# Crystals that contain indium screened for a target elastic constant C11

Which of 11 crystals that contain indium has an elastic constant C11 of 58.5 GPa, within 8.0 GPa? To answer this, the elastic constant C11 was calculated for one candidate at a time with MACE-MPA-0 in MACE 0.3.16.

Listed below is the formation energy for each candidate, as known from earlier calculations.

| candidate | formation energy (eV/atom) |
|---|---|
| YAlInN3 (P3m1) | −0.74 |
| InCu3Au3Sn5 (P3m1) | −0.10 |
| YAlIn2N4 (I4/mmm) | −0.51 |
| In4AuPt (R-3m) | −0.38 |
| Al4InSb5 (R3m) | −0.15 |
| MgZnIn4O8 (F-43m) | −1.85 |
| InCu3S3 (R-3) | −0.25 |
| GdSc2InO6 (P-3m1) | −3.04 |
| In3Te2S (I4/mmm) | −0.32 |
| In3B2Sb4P (R3m) | 0.25 |
| InN (zinc blende) | 0.05 |

In earlier results for crystals that contain indium, a higher formation energy usually came with a lower elastic constant C11. Candidates were selected with this in mind. The first candidate is GdSc2InO6, with a calculated elastic constant C11 of 232.1 GPa. Too high. A crystal with a higher formation energy is chosen, YAlInN3 (−0.74 eV/atom), and gives 277.7 GPa. With YAlInN3, the result departs from the target instead of approaching it, so the formation energy cannot be the only factor. As the value is above the target, In3B2Sb4P is chosen next for its higher formation energy of 0.25 eV/atom, and it gives 57.9 GPa. Because this result lies within the tolerance, this crystal is the one sought, identified after three runs.